The question addressed here is at which share of K replaced by Rb the band gap of KCl (rock salt) reaches 5.094 eV, within 0.010 eV, and calculations with VASP at the PBEsol level are used to answer it. In practice this question can only be addressed at 0, 25, 50, 75 and 100 %, since these are the only settings at which runs are possible.

The first run, at 75 %, gives 4.903 eV. This value is too low, and since a single run cannot show which direction to take, a second run is made at 100 %, giving 4.894 eV. Reversing direction after a step the wrong way, the search continues at 50 % and obtains 4.928 eV. Moving in the right direction without yet reaching the target, the search proceeds to 25 %, where the result is 4.981 eV. The previous step fell short, though in the correct direction, and a run at 0 % beyond it gives 5.092 eV. As this result falls within the tolerance around the target of 5.094 eV, the search stopped at this point.

Each of the calculations discussed above is listed in the table that follows, in the order in which it was run.

\begin{tabular}{lr}
\hline
share replaced (\%) & band gap (eV) \\
\hline
75 & 4.903 \\
100 & 4.894 \\
50 & 4.928 \\
25 & 4.981 \\
0 & 5.092 \\
\hline
\end{tabular}